Goal: find one of 8 crystals that contain vanadium with a density of states near the Fermi level of 0.56 states/eV per atom, within 0.05 states/eV per atom. Candidates are calculated one by one with PBE in ABINIT 10.8.3. Earlier calculations give the volume per atom of every candidate. The values are listed below.

```
candidate    structure  volume per atom (Å³)
TaV             P2_1/m                  16.0
VWSi4           P4/mmm                  13.3
TaVSiC             R3m                  13.0
HfV2       cubic Laves                  16.4
TaV2       cubic Laves                  15.2
VCr          CsCl type                  12.4
NbV          CsCl type                  15.9
TaV               Cmmm                  16.1
```

The choice follows a trend seen in earlier results for crystals that contain vanadium. When the volume per atom is larger, the density of states near the Fermi level is mostly higher too.

First we calculate TaV (P2_1/m). The density of states near the Fermi level is 1.55 states/eV per atom. Above the target, so we move to a smaller volume per atom. VWSi4 has 13.3 Å³ and gives 0.32 states/eV per atom. This falls short. The next candidate, TaV2, has a larger volume per atom of 15.2 Å³. Its result is 1.36 states/eV per atom. The search ends without a match. Based on the results so far and the search rule, the wanted crystal should have a volume per atom between 13.3 Å³ and 15.2 Å³. No untried candidate has a volume per atom in that range. The closest result was for VWSi4, with 0.32 states/eV per atom.